## Screening crystals with the Heusler structure by their minimum optical phonon frequency

In this example we search among 8 crystals with the Heusler structure. The goal is a minimum optical phonon frequency of 77.02 cm⁻¹, within 5.00 cm⁻¹. We run r2SCAN calculations in GPAW 26.7.0, one candidate after another.

Each candidate has a known mean atomic mass. The following table lists them.

\begin{tabular}{lr}
\hline
candidate & mean atomic mass (u) \\
\hline
LiAl2Pt & 64.0 \\
CuAu2Sn & 144.0 \\
LiAl2Ni & 29.9 \\
Li2AgSb & 60.9 \\
LiIn2Pt & 107.9 \\
LiMg2Pt & 62.7 \\
LiAl2Pd & 41.8 \\
MnAlAu2 & 119.0 \\
\hline
\end{tabular}

We can use earlier results for crystals with the Heusler structure. In these, a higher mean atomic mass usually comes with a lower minimum optical phonon frequency. So the mean atomic mass helps us choose.

1. The first candidate is LiAl2Ni. Its minimum optical phonon frequency comes out as 225.29 cm⁻¹.
2. The result is above what we want. We turn to MnAlAu2, which has a higher mean atomic mass of 119.0 u. Its calculation gives 80.39 cm⁻¹.

This crystal is the one we wanted. The search ends after two runs.